## Net spin moment per atom screening across crystals that contain iron

Which of these 14 crystals that contain iron reaches a net spin moment per atom of 1.591 μB, to within 0.080 μB? Candidates were calculated one by one, TPSS in VASP. Geometries come from an earlier relaxation with PBEsol.

Earlier calculations give the following densities of states near the Fermi level for the candidates:

```
candidate                  DOS within 0.2 eV of the Fermi level (states/eV per atom)
FePd3 (Cu3Au type)                                                               0.8
FeCoNiPd (Pmmm)                                                                  0.5
Fe3Pt (Cu3Au type)                                                               1.1
Fe6NiPt (P4/mmm)                                                                 0.9
FePd (P-3m1)                                                                     0.9
Lu2AlFeO6 (I4/m)                                                                 0.4
Fe2Ni2CuPt3 (Pmmm)                                                               0.8
Fe3Pd2 (I4/mmm)                                                                  0.7
FeHSe2 (Cmcm)                                                                    0.6
FeNi (P4/mmm)                                                                    0.6
Fe2CoNi (Cmmm)                                                                   0.9
LaFeO3 (cubic perovskite)                                                        0.5
FePb2N2 (I4/mmm)                                                                 0.5
Fe2Pd3Pt3 (P4mm)                                                                 0.9
```

Among crystals that contain iron, a higher density of states near the Fermi level has mostly gone with a larger net spin moment per atom in earlier results, so the search uses that.

Fe3Pd2 first: 1.748 μB.

The result is too high. FeNi, whose density of states near the Fermi level is 0.6 states/eV per atom and so lower, gives 1.599 μB.

That is close enough to 1.591 μB to be within the tolerance, so this crystal is the one sought.